PET-MAD-S 1.6 calculations in UPET 0.3.1 are used to identify, among 13 films that contain indium, a crystal whose surface energy equals 2.25 J/m² within 0.05 J/m². One candidate is calculated at a time.

Values of the mean nearest-neighbour distance from earlier calculations are given below for all candidates.

| candidate | crystal structure | film | mean nearest-neighbour distance (Å) |
|---|---|---|---|
| YInN2(001) | I4_1/amd | 7.0 Å | 2.31 |
| GaInTe2(11-20) | R-3m | 4.3 Å | 2.86 |
| Sc5InN6(010) | Cmmm | 13.7 Å | 2.21 |
| AlInPt(110) | half-Heusler | 8.8 Å | 2.57 |
| In5As3P2(11-20) | R3m | 8.6 Å | 2.57 |
| Al2GaIn2P5(11-20) | R3m | 4.0 Å | 2.33 |
| In3SbAsP(010) | Imm2 | 8.7 Å | 2.62 |
| InSb(110) | zinc blende | 13.9 Å | 2.82 |
| InSb2P3(11-20) | P-6m2 | 6.9 Å | 2.49 |
| Al2GaInSb4(11-20) | R3m | 4.4 Å | 2.64 |
| ScInN2(010) | C2/m | 6.4 Å | 2.12 |
| In2TeSe(11-20) | R-3m | 6.4 Å | 2.91 |
| ScInCu2(110) | Heusler | 8.9 Å | 2.72 |

Candidates are selected on the basis that, for films that contain indium, earlier results mostly link a larger mean nearest-neighbour distance with a lower surface energy. The first candidate, InSb(110), yields a surface energy of 0.47 J/m². The value falls short of the target, so a candidate with a smaller mean nearest-neighbour distance is chosen. For Sc5InN6(010) (2.21 Å), 1.41 J/m² is obtained. As the result is too low, ScInN2(010) is calculated next, its mean nearest-neighbour distance of 2.12 Å being smaller. It yields 2.24 J/m². This crystal is therefore the one sought, and the search was ended after three runs.